What we set out to find was the biaxial strain in the (100) plane that brought the band gap of CuBSe2 (I-42d) to 1.324 eV within 0.005 eV, using PBEsol calculations in VASP. Only the settings -0.5, 0, +0.5 and +1 % are admissible for the calculations.

The first run, at +1 %, gave 1.425 eV. That first run, at the outermost setting, gave a value that was too high. Nothing lay past it, so we went the other way to +0.5 %, and the result was 1.391 eV. Going by a straight line through the two latest results, the target sat at roughly -0.49 %. The closest setting on offer was -0.5 %, which came out at 1.322 eV. This result was close enough to the target of 1.324 eV, and the search ended after three runs.